The goal is a mean nearest-neighbour distance of 2.1321 Å for InN (zinc blende), give or take 0.0030 Å. The question is what thickness of a film with (110) faces gets there. We use MACE-MPA-0 calculations in MACE 0.3.16 to find out. Runs were possible at a fixed set of settings only. These were 3.6, 5.4, 7.1 and 8.9 Å.

At 5.4 Å, the calculation gives 2.1195 Å. This falls short of the target. A single run cannot show the trend, so we test 3.6 Å. It gives 2.0870 Å. The step took us further from the target. So we turn around and try 8.9 Å. It yields 2.1461 Å. The runs at 5.4 Å and 8.9 Å bracket the target. The next run is at 7.1 Å, between them. The result is 2.1318 Å. This is close enough to the target of 2.1321 Å. The search stops after four runs.